For Si5SnC6 (Cm) we ask which strain along [001] under uniaxial stress gives a band gap of 1.786 eV within 0.007 eV. The answer comes from a series of PBEsol calculations carried out in GPAW 26.7.0. Before these calculations, the structures had been relaxed with PBE, which is not the method used for the values here. Only -0.75, 0, +0.75 and +1.5 % can be chosen as settings for a run.

We start at 0 % and obtain 1.827 eV. The value is above the target, but one run does not show the direction. So we try -0.75 %, which gives 1.875 eV. Fitting a straight line through the last two results gives about +0.64 %. The next run is at +0.75 %, as close as we can get, and it gives 1.785 eV. Since this lies within the tolerance, we stop here.